# Which strain along [010] under uniaxial stress gives Bi4TeSeO4 (Cmmm) the wanted density

We look for the strain along [010] under uniaxial stress that brings the density of Bi4TeSeO4 (Cmmm) to 9.299 g/cm³ (tolerance 0.007 g/cm³), calculating with MACE-MPA-0 in MACE 0.3.16. Only the settings -1, 0, +1 and +2 % are available for runs.

At 0 %, the calculation gives 9.257 g/cm³. Stretching a crystal usually lowers its density. With the value so far too low, the search continues at -1 %, which yields 9.303 g/cm³. That is close enough to the target of 9.299 g/cm³, and no further runs are needed.